My aim was to find the biaxial strain in the (001) plane for which the volume per atom of Ta3Pt5W2 (P4/mmm) comes to 15.131 Å³ with an accuracy of 0.020 Å³. I did this with PBEsol in Quantum ESPRESSO 7.5. The settings available to me were -2.25, -1.5, -0.75 and 0 %, and no others.

I began with a run at 0 %, which gave 15.525 Å³. The value so far was too high. Since stretching a crystal usually gives it more volume, I moved to −0.75 %, which gave 15.395 Å³.

Using the last two runs for a linear estimate, I expected the target at roughly −2.27 %. At −2.25 %, the closest setting I had, the result was 15.144 Å³. Since this lies within the tolerance, I took it as the final result and stopped.